I was looking for one among 13 crystals of space group R-3m with a minimum direct gap of 0.8 eV, to within 0.1 eV. Each candidate was calculated in turn in VASP using rVV10.

For each candidate, the volume per atom from earlier calculations is shown in the table.

\begin{tabular}{lr}
\hline
candidate & volume per atom (Å³) \\
\hline
Sc2SnTe4 & 31.873 \\
Sc2GeTe4 & 30.258 \\
GeSb2Te4 & 32.737 \\
KYS2 & 25.926 \\
Sc2PbTe4 & 32.404 \\
HfSe2 & 26.481 \\
Bi2TeSe2 & 32.065 \\
Sc2TeSe2 & 27.015 \\
KGaO2 & 12.695 \\
B4C & 7.431 \\
MgSc2Se4 & 28.065 \\
MgAl2Se4 & 24.876 \\
NaGaO2 & 10.745 \\
\hline
\end{tabular}

Among crystals of space group R-3m, earlier results showed volume per atom and minimum direct gap mostly moving in opposite directions: a larger volume per atom usually meant a smaller minimum direct gap. This guided the choice. First I calculated Sc2GeTe4. Its minimum direct gap was 1.0 eV. That was too high, so I took a crystal with a larger volume per atom next: Bi2TeSe2, with a volume per atom of 32.065 Å³. It gave 0.4 eV. Joining the last two results with a straight line gave about 30.860 Å³ for the volume per atom needed. I picked Sc2SnTe4 (31.873 Å³), the nearest one left, and got 0.8 eV. The result was within the tolerance, so the search among the crystals ended here after three runs.